Question: which biaxial strain in the (001) plane gives Si4Ge3SnC2 (Cm) a volume per atom of 17.40 Å³, within 0.03 Å³? It is answered by runs with MACE-MPA-0 in MACE. Runs can be done only at -2, -1, 0, +1 and +2 %.

Starting at 0 %, the result is 17.75 Å³. The value so far is too high. Since stretching a crystal usually gives it more volume, the next setting is -2 %, which gives 17.41 Å³. That result is close enough to the target of 17.40 Å³, and the search stops after two runs.